We seek the biaxial strain in the (0001) plane at which GaS (P6_3/mmc) attains a volume per atom of 22.190 Å³, within 0.040 Å³, using PBE+D3 calculations in GPAW. Calculations are, however, available only at -2.25, -1.5, -0.75 and 0 %, so the answer must be drawn from these settings alone.

The calculation at −0.75 % returns 21.937 Å³.

0 % is the setting taken next. The reasoning is straightforward: the value is at present too low, and stretching a crystal usually gives it more volume. At 0 % the calculation gives 22.175 Å³. This agrees with the target of 22.190 Å³ to within the tolerance, and the search ends after two runs.